Among 13 crystals that contain magnesium, one with an effective electron mass of 0.362 mₑ, within 0.020 mₑ, is sought. Calculations use PBEsol in GPAW, one candidate per run. Minimum direct gap for each candidate, from earlier calculations:

```
candidate   structure  minimum direct gap (eV)
Mg2PBr            R3m                    0.335
MgCd2Te2S       I-4m2                    1.093
Mg3Cd5O8           Pm                    0.539
MgHfTa2O8          P2                    3.896
Mg2Zn2Te3S         Pm                    0.527
MgZnCd2S4          Cm                    1.600
Mg8Te7Se         Pmm2                    2.147
Mg3HgF8          Pmmm                    3.111
MgCd2HgSe4      I-42m                    0.632
Mg2AlTlCl8       Cmmm                    3.717
RbKMg2F6       P4/mmm                    7.363
Mg2Sn2SeS3         Pm                    0.577
MgZn5S6            R3                    2.271
```

Guide for crystals that contain magnesium: a larger minimum direct gap mostly means a larger effective electron mass, according to earlier results.

Candidate 1: Mg3Cd5O8. Result: 0.159 mₑ. The last value is too low. Moving to a larger minimum direct gap, the next candidate is MgZnCd2S4, with 1.600 eV. It gives 0.166 mₑ. Since the value falls short of the target, MgZn5S6 is chosen next for its larger minimum direct gap of 2.271 eV. Result: 0.184 mₑ. The result is below the target, so the next candidate has a larger minimum direct gap: Mg3HgF8, at 3.111 eV. It gives 0.686 mₑ. The minimum direct gap window set by the results and the search rule, 2.271 eV to 3.111 eV, contains no untried candidate, so the search ends without a match. The closest result was for MgZn5S6, which gave 0.184 mₑ.